Tuning the lattice parameter c of LaNi2Sn2 (I4/mmm) through the pressure

At which pressure does the lattice parameter c of LaNi2Sn2 (I4/mmm) reach 10.145 Å, to within 0.010 Å? Calculations with LDA in VASP answer the question. The available runs cover 0, 2, 4 and 8 GPa and nothing in between.

A first run at 0 GPa returns 10.214 Å.

The value so far is too high. Since pressure usually shortens the lattice parameters, the next setting to try is 2 GPa, which gives 10.148 Å. The value meets the target of 10.145 Å within the tolerance. The search is complete after two runs.